Screening crystals that contain aluminium for a target Debye temperature

Which of 15 crystals that contain aluminium has a Debye temperature of 379 K, within 6 K? To find out, we calculate the Debye temperature for one candidate after another with GFN1-xTB in tblite. The table below collects the volume per atom for every candidate, taken from earlier calculations.

| candidate | volume per atom (Å³) |
|---|---|
| Al6GaBP8 (F-43m) | 20.37 |
| Al7AsP6 (Cm) | 21.46 |
| AlGa4As4P (R3m) | 23.20 |
| AlGaIn2P4 (Cm) | 23.88 |
| Al6SbAsP4 (Cm) | 21.81 |
| Al5InAs5P (Cm) | 22.21 |
| Al3Ga2As3P2 (R3m) | 22.16 |
| Al2Ga4As3P3 (Cm) | 22.58 |
| Al3Ga2InP6 (P31m) | 22.40 |
| Al2AsP (P-4m2) | 21.45 |
| ScAl4Ga2InP8 (Pm) | 22.03 |
| Al6Ga4In2As3P9 (P1) | 22.54 |
| Al2Ga3As2P3 (R3m) | 22.38 |
| Al5As3P2 (R3m) | 21.49 |
| Al5GaAs3P3 (Cm) | 21.67 |

For crystals that contain aluminium, earlier results suggest that the volume per atom and the Debye temperature mostly move in opposite directions, so those with a larger volume per atom tend to have a lower Debye temperature. This guides the choice.

The search begins with Al2AsP, at 393 K.

That is too high, so a crystal with a larger volume per atom is next: Al5GaAs3P3, whose volume per atom is 21.67 Å³. It gives 377 K.

Since the result agrees with the target value, 379 K, within the tolerance, this is the crystal we wanted.